The aim is to find the share of B replaced by Cl at which ZrTaB2 (R-3m) has a lattice parameter a of 3.388 Å, within 0.002 Å. The lattice parameter a is calculated with PBE in VASP. Calculations are available only at 0, 7.14, 12.5 and 25 %.

A first calculation at 25 % gives 3.392 Å.

Settings on only one side remain after the first run, at an extreme setting, returned a value that is too high. Running 12.5 % next gives 3.388 Å.

With 3.388 Å at 12.5 %, the target of 3.388 Å is met after two runs.